This page records a search for the biaxial strain in the (0001) plane that brings the volume per atom of Si3N4 (P6_3/m) to 10.71 Å³ (tolerance 0.01 Å³), using PBE as implemented in VASP 6.6.1. Runs can be carried out at 0, +0.5, +1 and +1.5 % and at no other settings.

At 0 %, the initial calculation yields 10.62 Å³.

The result up to this point is too low. Given that stretching a crystal usually gives it more volume, the setting +0.5 % is taken next, and it gives 10.71 Å³.

At +0.5 %, the result of 10.71 Å³ is close enough to 10.71 Å³, and the search is complete.